This section seeks the pressure that brings the lattice parameter c of ZnCdTe2 (R3m) to 22.2367 Å within 0.0200 Å, using a series of PBE calculations in SIESTA. The set of settings at which calculations were possible is limited to 0, 0.5, 1 and 2 GPa.

At 0 GPa, the initial run yields 22.4137 Å.
The value obtained so far is too high. Since pressure usually shortens the lattice parameters, the next run uses 0.5 GPa, which gives 22.3283 Å.
A straight line through the last two results reaches the target at about 1.04 GPa. The nearest available setting is 1 GPa, which gives 22.2349 Å.
Since this agrees with the target of 22.2367 Å to within the tolerance, the search concludes after three runs.